Matching a desired band gap within a set of crystals of space group P4/mmm that contain oxygen

To find a crystal among 9 crystals of space group P4/mmm that contain oxygen whose band gap is 3.1 eV, within 0.1 eV, we run MS2 calculations in VASP for one candidate at a time.

For each candidate the formation energy is already known from earlier calculations. These values are collected below.

```
candidate  formation energy (eV/atom)
BaSrHf2O6                      -3.558
SrHf2SnO6                      -3.037
SrCaHf2O6                      -3.475
CaSn2PbO6                      -1.948
BaSn2PbO6                      -2.021
CaGeSn2O6                      -1.748
SrHf2PbO6                      -3.095
SrCaSn2O6                      -2.382
BaCaSn2O6                      -2.398
```

In earlier results for crystals of space group P4/mmm that contain oxygen, the formation energy and the band gap mostly move in opposite directions, those with a higher formation energy having a smaller band gap. We follow this trend in choosing. Starting with CaGeSn2O6, we obtain 2.5 eV. The result is too low. Following the rule of thumb, we pick BaSn2PbO6, which has a lower formation energy of -2.021 eV/atom, and obtain 1.7 eV. The result for BaSn2PbO6 moved away from the target, against the rule of thumb, so the formation energy is evidently not all that matters. Being below the target, this points to a lower formation energy, so we try SrHf2PbO6 at -3.095 eV/atom. It yields 3.4 eV. Joining the two most recent results by a straight line, the target should lie at a formation energy of roughly -2.905 eV/atom. We therefore try SrHf2SnO6 (-3.037 eV/atom) and obtain 3.1 eV. This is the crystal we wanted, and the search ended after four runs.